BiSbTe3 (P2/m): strain along [010] under uniaxial stress required for a target minimum direct gap

The minimum direct gap of BiSbTe3 (P2/m) is to be brought to 0.419 eV (tolerance 0.006 eV) by varying the strain along [010] under uniaxial stress. Each run uses HSEsol in VASP 6.6.1. All structures had been relaxed with PBE+D3(BJ) prior to the calculations. Settings that can be run are limited to 0, +1, +2 and +3 %.

First run at +3 %: 0.303 eV. The starting setting was the end of the available range, and its value was too low. The search can move in one direction only. Next: +2 %, giving 0.352 eV. From a linear estimate through the last two points, the target lies at about +0.6 %. The nearest setting available is +1 %, which gives 0.390 eV. Straight-line estimate: +0.2 %. Next run at the nearest available setting, 0 %. Result 0.416 eV. The target was 0.419 eV, and this result is within tolerance. Done.